The aim is the strain along [110] under uniaxial stress at which the density of Cu2HgI4 (I-42m) comes to 5.84 g/cm³, within 0.01 g/cm³. The runs use GFN1-xTB in tblite. No setting other than -2.4, -1.2, 0, +1.2 and +2.4 % can be run.

A first calculation at 0 % returns 5.92 g/cm³. The value so far is too high. Since stretching a crystal usually lowers its density, the next run uses +2.4 %, which gives 5.84 g/cm³. The result lies close enough to 5.84 g/cm³, within the tolerance, and the search is complete.